We want to know at what biaxial strain in the (0001) plane the density of Ti2CS (P6_3/mmc) comes to 4.870 g/cm³, give or take 0.010 g/cm³. To find out, we run PBEsol in ABINIT. You can pick from -2, -1, 0, +1 and +2 %, and no other settings are possible for the runs.

The first run, at 0 %, gives 4.800 g/cm³. It helps to remember that stretching a crystal usually lowers its density. Our value is too low, so -2 % is the next setting on the right side, and it gives 4.938 g/cm³.

The linear estimate from the last two runs is about -1.0 %. At -1 %, the nearest available setting, we get 4.868 g/cm³. This is within the tolerance of the target, so the search stops here.